Which share of Si replaced by Sn gives Si3Ge3N8 (Pm) a lattice parameter b of 3.219 Å, to a tolerance of 0.020 Å? Runs with PBEsol+D3 in SIESTA settle the question. Results can be obtained at 0, 33.3, 66.7 and 100 % and at no other setting.

At 0 %, the starting point, the result is 3.001 Å. The search began at the end of the range. That first value was too low. So the remaining settings all lie on one side. Next comes 33.3 %, which gives 3.078 Å. A linear estimate from the last two results places the target near 94 %. The closest setting that can be used is 100 %, which yields 3.251 Å. The results at 33.3 % and 100 % lie on either side of the target. A run at the intermediate setting 66.7 % gives 3.160 Å. The search ends without a setting within the tolerance. Neighbouring settings 66.7 % and 100 % give results on either side of 3.219 Å. Of these, 100 % is closer, with 3.251 Å. Interpolating linearly places the target at about 88 %.